At what biaxial strain in its plane does TaS2 (single layer) have a mean nearest-neighbour distance of 2.4712 Å, within 0.0020 Å? This is determined by calculation, using PBEsol in GPAW. The settings that can be calculated are 0, +1, +2 and +4 %. Values in between cannot be run.

At 0 % the result is 2.4621 Å. It is known that stretching a crystal usually moves its atoms apart. As the present value is too low, the next run uses +2 %, which returns 2.4786 Å. Drawing a straight line through the two most recent results puts the target near +1.1 %. At +1 %, the closest available setting, the result is 2.4702 Å. The value falls within tolerance, which concludes the search after three runs.

For reference, all runs are tabulated below in chronological order.

<table>
<tr><th>strain (%)</th><th>mean nearest-neighbour distance (Å)</th></tr>
<tr><td>0</td><td>2.4621</td></tr>
<tr><td>2</td><td>2.4786</td></tr>
<tr><td>1</td><td>2.4702</td></tr>
</table>